**Looking through crystals that contain cerium for a set value of shear modulus**

We are looking for a crystal with a shear modulus of 27.9 GPa, give or take 2.0 GPa, among 12 crystals that contain cerium. Each candidate is calculated in turn with SevenNet-l3i5, using SevenNet. Values of formation energy already calculated for the candidates:

| candidate | formation energy (eV/atom) |
|---|---|
| Ce3ZrO8 (Pm-3m) | -3.394 |
| Ce4Fe2IrRuSi4 (I-42m) | -0.706 |
| Ba2CeNbO6 (P4/mmm) | -2.923 |
| Ce2SiSnO8 (I-4m2) | -2.698 |
| Ce3ZrO8 (P4/mmm) | -3.392 |
| KCeRu2O6 (P4/mmm) | -1.677 |
| Ce2AuO4 (I4/mmm) | -2.382 |
| CeIr3B (Pm-3m) | -0.588 |
| CeSnO4 (I4_1/amd) | -2.341 |
| Ce2TiAlO6 (P4/mmm) | -3.144 |
| CeNO4 (I4_1/amd) | -1.365 |
| Ce2SnO6 (P-3m1) | -2.731 |

As a guide: in earlier results for crystals that contain cerium, a higher formation energy usually came with a lower shear modulus.

1. The first candidate is Ce3ZrO8 (Pm-3m), and its shear modulus comes out as 75.6 GPa.
2. Above target, hence a candidate with a higher formation energy: CeNO4, with -1.365 eV/atom, giving 27.7 GPa.

This crystal is the one sought, and the search ends.